This search looks for the share of Ge replaced by Si at which the lattice parameter c of AlMoGe (P3_212) equals 6.658 Å, to within 0.004 Å. All runs are done with PET-OMat-S in UPET. The search is limited to the settings 0, 33.3, 66.7 and 100 %, since runs are possible there and nowhere else.

The search starts at 66.7 %. The result is 6.631 Å. The result is too low, but a single run does not show the direction. The next run, at 33.3 %, gives 6.661 Å. The target is met at 33.3 %, where the value is 6.661 Å. The search needed two runs. Between the runs, the value would be exactly 6.658 Å at about 36.6 %, by interpolation.